The aim here is to find the biaxial strain in the (0001) plane at which the Debye temperature of ScGaN2 (R-3m) reaches 596 K, within 4 K. Calculations with PBEsol in Quantum ESPRESSO provide the answer. Runs are available at -1, 0, +1 and +2 % and at no other settings.

To begin with, a run at 0 % gives 655 K. This result is above the target, and one run alone cannot show which way the setting should move, so the next run is made at −1 %, giving 680 K. Fitting a straight line to the last two points puts the target near +2.4 %. At +2 %, the nearest setting available, the result is 594 K. This result is close enough to the target of 596 K, and the search stops.